The task is to find, among 16 crystals that contain niobium, a crystal with a mean nearest-neighbour distance of 2.77 Å, within 0.02 Å. Each candidate is calculated in turn with PET-OMat-S in UPET 0.3.1.

The table below gives the known mean atomic mass of each candidate.

| candidate | mean atomic mass (u) |
|---|---|
| Nb6ZnNi (Pm-3) | 85.19 |
| ZrHfNb2O8 (Pmm2) | 48.63 |
| Nb4W3 (R3m) | 131.88 |
| ZrNb4N5 (C2/m) | 53.29 |
| Sr2NbVO6 (P4/mmm) | 41.51 |
| Ti3TaNb2C6 (P-6m2) | 48.54 |
| Zr2TaNbN4 (P-6m2) | 64.04 |
| ZrTiNb4N6 (C2) | 49.56 |
| TiNbCoRu (P4mm) | 75.19 |
| ZrHfNb4N6 (C2/m) | 60.45 |
| NbInBi (Cc) | 138.90 |
| NbGeSb (P4/nmm) | 95.77 |
| NbGaCo2 (P4/mmm) | 70.12 |
| TaNbMoSi6 (P2) | 59.81 |
| Ta2NbVN4 (Pmm2) | 70.22 |
| Zr2HfNbW4Si8 (Pm) | 88.37 |

Earlier results for crystals that contain niobium show that those with a higher mean atomic mass mostly have a larger mean nearest-neighbour distance. We use this to guide the choice.

We start with ZrHfNb4N6, whose mean nearest-neighbour distance comes out as 2.20 Å.

Too low. We move to Nb4W3, whose mean atomic mass is higher at 131.88 u, and get 2.77 Å.

That is a hit: Nb4W3 gives 2.77 Å, close enough to 2.77 Å, found after two runs.